Locating the strain along [0001] under uniaxial stress at which Si3Ge3N8 (R3) reaches a set volume per atom

Target: a volume per atom of 10.919 Å³ for Si3Ge3N8 (R3), give or take 0.010 Å³. The setting to find is the strain along [0001] under uniaxial stress. Calculations are done with PBE+D3(BJ) in SIESTA 5.4.2. The available settings are 0, +1.5, +3 and +4.5 %. There are no runs at any other setting.

The first calculation, at 0 %, yields 10.623 Å³. The value so far is too low. Since stretching a crystal usually gives it more volume, the next setting to try is +1.5 %, on the side that this points to. It gives 10.723 Å³. On a straight line through the last two results, the target sits at about +4.4 %. At +4.5 %, the nearest setting, we get 10.921 Å³. 10.921 Å³ at +4.5 %: on target. In total, three runs.